Among 12 films that contain niobium, we want one whose work function comes to 4.37 eV, within 0.05 eV. Calculations run one candidate at a time with PBE in GPAW. Below is the mean nearest-neighbour distance of each candidate, as found in earlier calculations.

```
candidate	crystal structure	film	mean nearest-neighbour distance (Å)
TaNbAl6(010)	C2/m	7.7 Å	2.71
TaNbC(11-20)	P3m1	4.7 Å	2.10
NbReSi4(100)	C2/m	4.0 Å	2.56
Ta2NbC3(110)	I4/mmm	4.5 Å	2.15
NbN(11-20)	WC type	7.4 Å	2.14
Sc2Nb3C5(001)	–	11 Å, Sc at the surface	2.18
TiNbAl4(010)	Amm2	7.8 Å	2.72
NbMn2Al(110)	Heusler	4.2 Å	2.47
NbGe2(0001)	P6_222	11.4 Å	2.64
Ta2NbTe6(010)	Cm	5.4 Å	2.69
TiNb3V2(010)	–	14 Å, Ti at the surface	2.67
TaNbWC3(010)	Imm2	6.7 Å	2.14
```

For films that contain niobium, earlier calculations suggest that the mean nearest-neighbour distance and the work function tend to rise together: a larger mean nearest-neighbour distance mostly means a larger work function. That guides which candidate to try.

The first candidate is NbN(11-20), and its work function comes out as 4.04 eV.

That is too low, so a crystal with a larger mean nearest-neighbour distance is next: Sc2Nb3C5(001), whose mean nearest-neighbour distance is 2.18 Å. It gives 3.27 eV.

The step to Sc2Nb3C5(001) went against expectations and away from the target. The mean nearest-neighbour distance alone does not decide the outcome, and we continue from here. Since the result is too low, the next candidate has a larger mean nearest-neighbour distance. For TaNbAl6(010) (2.71 Å), we obtain 4.34 eV.

This is the crystal we were looking for, so the search stops here.